A target net spin moment per atom among crystals of space group P4mm that contain platinum

There are 9 candidates, all crystals of space group P4mm that contain platinum. The goal is a net spin moment per atom of 1.566 μB, with a tolerance of 0.060 μB. Calculations use PBEsol in VASP, one crystal at a time. The volume per atom of every candidate is known from earlier calculations. It is listed below.

```
candidate      volume per atom (Å³)
MnFe2Co5Pt2                    11.7
MnFeNi9Pt                      11.0
Fe3NiPtRu                      12.3
Mn2FeCoNi2Pt2                  12.4
MnCoNiPt                       12.3
Fe5Co6CuPt2                    11.6
Fe2Co3Cu2Pt7                   13.2
PtRuSiGe                       14.4
CoCuPtMo9                      14.5
```

The choice is guided by earlier results for crystals of space group P4mm that contain platinum. There, a larger volume per atom usually means a smaller net spin moment per atom.

The opening candidate, Fe5Co6CuPt2, yields 1.750 μB.

The result exceeds the target. So the search moves to a larger volume per atom, picking MnFe2Co5Pt2 (11.7 Å³). The result is 1.690 μB.

That is too high. The next candidate has a larger volume per atom: Fe3NiPtRu, at 12.3 Å³. It gives 1.547 μB.

This is the crystal sought. The search ends after three runs.